# Search for a specified transverse speed of sound among crystals that contain platinum

This memo describes a search among 11 crystals that contain platinum for one with a transverse speed of sound of 2.03 km/s, within 0.05 km/s. Candidates are calculated one by one with MACE-MPA-0 in MACE. Values of the volume per atom from earlier calculations are available for all candidates and are tabulated below.

| candidate | structure | volume per atom (Å³) |
|---|---|---|
| CoPtMo6 | Pm-3 | 15.24 |
| Pd3Pt | Cu3Au type | 15.42 |
| NiCuPtMo9 | P4mm | 14.92 |
| Pt6Si2Ge | P31m | 15.27 |
| PdPt3Te3Se5 | R3 | 21.81 |
| Au8Pt | I4/mmm | 17.75 |
| Ti2MnAl2FePt2 | P-4m2 | 13.83 |
| PtS | P4_2/mmc | 19.09 |
| FeNiPt | Imm2 | 13.08 |
| Fe3Ni4Pt | P4/mmm | 11.97 |
| NiPtRu2Si3Ge | Pm | 14.12 |

For crystals that contain platinum, earlier results indicate that the transverse speed of sound is mostly lower where the volume per atom is larger. This trend is used to select the next candidate.

1. For Ti2MnAl2FePt2, the first candidate, the calculated transverse speed of sound is 2.49 km/s.
2. To lower the result, the next crystal has a larger volume per atom: Pd3Pt, at 15.42 Å³. Its calculation gives 2.01 km/s.

This crystal matches the target of 2.03 km/s within the tolerance. The search ends after two runs.